Among 11 crystals that contain hafnium, one with a volume per atom of 10.44 Å³ is sought. The tolerance is 0.30 Å³. Calculations run one by one with VASP 6.6.1 and PBEsol.

For each candidate, the mean atomic mass is known in advance:

```
candidate,mean atomic mass (u)
HfTi5Si4 (P4/m),53
BaHfIn2O6 (P4/mmm),64
ZrHf5O2 (C2),127
Hf2Ga3Au3 (Amm2),145
ZrHf3O8 (R-3m),63
HfMoN (I-4m2),96
Hf3SnSe8 (P-4),107
Hf2Cr3CN4 (R-3m),58
HfTiW2Si8 (Amm2),68
Hf2Nb2PC2N (I4/mmm),76
HfTiN2F2 (P-4m2),49
```

Earlier results for crystals that contain hafnium show a trend. Those with a higher mean atomic mass mostly have a larger volume per atom. This guides the choice of candidate.

1. First, ZrHf5O2 is calculated. It gives 16.79 Å³.
2. This is above the target. The next candidate should have a lower mean atomic mass. The choice is HfMoN (96 u), which gives 13.10 Å³.
3. The linear estimate from the last two results is a mean atomic mass of roughly 74 u. Hf2Nb2PC2N, with 76 u, is the closest of those left, and its result is 12.70 Å³.
4. The target is lower. Hence BaHfIn2O6 is tried, whose mean atomic mass is lower at 64 u. Its value is 13.55 Å³.
5. The calculation for BaHfIn2O6 did not bring the target closer. Clearly the mean atomic mass does not decide alone. The search continues. Since the result is above the target, HfTiN2F2 is chosen next for its lower mean atomic mass of 49 u. Its result is 10.47 Å³.

With this result the search is complete after five runs. This crystal is the answer.